Identification of a crystal with a given density among crystals of two elements

The aim was to identify, among 12 crystals of two elements, a crystal whose density equals 7.72 g/cm³ to within 0.30 g/cm³. Calculations at the TPSS level were run with VASP for one candidate at a time.

The following table lists the candidates together with their known mean atomic mass.

| candidate | structure | mean atomic mass (u) |
|---|---|---|
| LaBi3 | Cu3Au type | 191.46 |
| CaAl2 | cubic Laves | 31.35 |
| NiMo3 | Cu3Au type | 86.64 |
| Pb6O | P-31c | 179.89 |
| AgPt | CsCl type | 151.48 |
| Ge5Sn | P3m1 | 80.31 |
| LiI | rock salt | 66.92 |
| RuTe2 | Pnnm | 118.76 |
| NiMo5 | P-6m2 | 89.74 |
| MgPb3 | Cu3Au type | 161.48 |
| TaN | zinc blende | 97.48 |
| VMn | CsCl type | 52.94 |

Among crystals of two elements, a higher mean atomic mass has mostly been found together with a higher density in earlier results. The choice of the next candidate is guided by this.

The calculations began with NiMo5, whose density came out as 9.89 g/cm³. Since the last result was too high, a candidate with a lower mean atomic mass was taken. For VMn (52.94 u), 7.59 g/cm³ was obtained. This crystal is therefore the one that was sought, and the search is ended.